Using SevenNet-l3i5+D3(BJ) in SevenNet, I calculated the bulk modulus for one candidate at a time, to find which of 13 crystals that contain aluminium reaches 60.7 GPa within 5.0 GPa. For each candidate, the formation energy has been calculated previously and is given in the following table.

| candidate | structure | formation energy (eV/atom) |
|---|---|---|
| Y2AlGa3In2O12 | R3 | -2.3304 |
| Al2GaBi3 | Imm2 | 0.1397 |
| Al4GaP5 | I-4 | -0.5577 |
| AlIn3O6 | R3 | -1.9699 |
| ScAl2InO6 | P-3m1 | -2.8494 |
| ZnAlTlO4 | R3m | -1.7291 |
| AlInCdO4 | R3m | -1.9377 |
| AlInCu2O4 | C2/m | -1.5690 |
| Al3In2As5 | C2 | -0.3322 |
| Al3InSbAs3 | Cm | -0.2661 |
| LaAlCu2O4 | C2/m | -2.0279 |
| ScAlGa2S6 | R3 | -1.1066 |
| AlInSe3 | Cm | -0.6266 |

Earlier results for crystals that contain aluminium show that those with a higher formation energy mostly have a lower bulk modulus. I used this to guide the choice of candidates.

Starting with AlIn3O6, I obtained a bulk modulus of 171.1 GPa. To bring the value down, the next crystal needed a higher formation energy. I took Al2GaBi3, with 0.1397 eV/atom, and the result was 40.8 GPa. The last two results, taken on a straight line, point to a formation energy of about -0.1825 eV/atom. With -0.2661 eV/atom, Al3InSbAs3 comes nearest of the remaining candidates, and its result was 61.7 GPa. That result identifies the crystal I was looking for, and no further candidates were examined.